## Target volume per atom of Sr2ZrTiO6 (P4/mmm): determination of the required pressure

Sought is the pressure at which Sr2ZrTiO6 (P4/mmm) has a volume per atom of 12.42 Å³, within 0.05 Å³. Calculations with rigid-ion Morse in LAMMPS 22 Jul 2025 are used. Runs are restricted to 0, 5, 10 and 15 GPa, and no other settings can be used.

The first run, at 0 GPa, gives 13.21 Å³. It is known that pressure lowers the volume per atom. With the current value too high, 10 GPa was therefore chosen next, and 12.56 Å³ was obtained. Since the target has not yet been reached in this direction, 15 GPa is taken next, with the result 12.30 Å³. The target of 12.42 Å³ is bracketed by the adjacent settings 10 GPa and 15 GPa, neither of which is close enough. The best available result is therefore 12.30 Å³, from 15 GPa. A straight line between the two results reaches 12.42 Å³ at approximately 12.7 GPa.